Search over strain along [1-100] under uniaxial stress for BN (wurtzite). Goal: uniaxial stress = -24.071 GPa within 2.000 GPa. Runs: revPBE, Quantum ESPRESSO 7.5. Runs are available only at -2.4, -1.2, +1.2 and +2.4 %.

Start at +1.2 %. Result: 10.385 GPa. Value so far is too high. Since more stretching needs more tensile stress, the next setting is -1.2 %, which gives -11.045 GPa. From a linear fit to the last two runs, target near -2.7 %. Closest setting -2.4 % gives -22.675 GPa. That meets the tolerance. No further runs needed.